Target: a minimum direct gap of 0.592 eV for GaBSbP (P3m1), within 0.020 eV. The setting varied is strain along [0001] under uniaxial stress, and each run uses PBEsol in Quantum ESPRESSO. The choice of setting is confined to -4.5, -3, -1.5 and 0 %.

Starting at 0 % gives 0.839 eV.
An extreme setting was tried first and gave too high a value. The remaining options all lie on one side, so −1.5 % comes next: 0.725 eV.
Drawing a straight line through the last two results gives about −3.2 %, so the next run is at −3 %, the nearest setting. It gives 0.600 eV.
This is within the tolerance, so the search ends.